Matching a target effective electron mass within a set of single layers

Here the aim was an effective electron mass of 0.940 mₑ, within 0.020 mₑ, among 9 single layers. Each candidate was calculated in turn at the r2SCAN+rVV10 level in VASP 6.6.1. Below, the candidates are listed together with their minimum direct gap, taken from earlier calculations.

| candidate | minimum direct gap (eV) |
|---|---|
| BN | 5.42 |
| PbBi2Te4 | 1.52 |
| SnSe2 | 1.45 |
| GeO | 2.76 |
| Bi2BrClO2 | 3.58 |
| SnBiSbTe4 | 0.89 |
| SnPb3O4 | 2.86 |
| WMoSe4 | 1.59 |
| WMoO6 | 2.56 |

Among single layers, a larger minimum direct gap has mostly gone with a larger effective electron mass in earlier results. The search was guided by this relation.

Starting with Bi2BrClO2, we obtain an effective electron mass of 0.267 mₑ.

Next, BN was chosen for its larger minimum direct gap of 5.42 eV, since the previous value was too low. It yields 0.943 mₑ.

Accordingly, this is the crystal being sought, found after two runs.